Picking out one of the crystals of space group R3 that contain oxygen by its formation energy

Among 15 crystals of space group R3 that contain oxygen, we look for one with a formation energy of -1.2635 eV/atom, within 0.0700 eV/atom. We calculate candidates one by one with PBEsol in Quantum ESPRESSO. We already know the mean atomic mass of every candidate, as the table shows.

| candidate | mean atomic mass (u) |
|---|---|
| Al2Ga5BiO12 | 40 |
| GaHgSn2O6 | 60 |
| VIr3O6 | 72 |
| LiPb2BiO6 | 73 |
| Sc2AlBiO6 | 42 |
| BaHfFe2O6 | 52 |
| Li2Nb2S3O3 | 34 |
| LiNb2HO6 | 29 |
| Mg2ZrTiO6 | 28 |
| Y2GaInO6 | 46 |
| NaLiTa2O6 | 49 |
| MnAl3O6 | 23 |
| NaLi3Nb4O12 | 30 |
| TiZn2SnO6 | 39 |
| NiSnBi2O6 | 69 |

Earlier results on crystals of space group R3 that contain oxygen point to a trend: where the mean atomic mass is higher, the formation energy is mostly higher. This trend guides the choice.

The first candidate is GaHgSn2O6. It gives -1.3514 eV/atom.

That is too low, so we turn to a crystal with a higher mean atomic mass: NiSnBi2O6, with 69 u. It gives -1.2170 eV/atom.

That value matches the target, -1.2635 eV/atom, and the search ends after two runs.